The question is which biaxial strain in the (110) plane gives Si (diamond) a minimum direct gap of 2.770 eV, to within 0.040 eV, and it is answered by G0W0@PBE calculations in ABINIT. Before these calculations, the structures were relaxed with PBEsol, which is not the method used for the values themselves. Calculations are available only at 0, +1.2, +2.4 and +3.6 %, so the answer has to be chosen from among these settings.

We begin at 0 % and obtain 3.187 eV. We started at one end of the available settings, and the value there is too high. Only the settings on the opposite side can help, so the next run uses +2.4 % and yields 2.746 eV. This is within the tolerance, so the search ends here after two runs.